Finding the biaxial strain in the (0001) plane that gives WSe2 (P6_3/mmc) a target strain normal to the plane

The question here is at which biaxial strain in the (0001) plane the strain normal to the plane of WSe2 (P6_3/mmc) reaches −0.572 %, within 0.050 %. We answer it with SevenNet-l3i5+D3(BJ) calculations in SevenNet. Only the following settings are available for runs: -1, -0.5, +0.5 and +1 %.

At −0.5 %, the first calculation comes out at 0.254 %.

We know that a crystal that is stretched in a plane usually gets thinner across it. With the current value too high, the workflow steps to +1 % and obtains −0.543 %.

This meets the target within the tolerance. The search took two runs in total.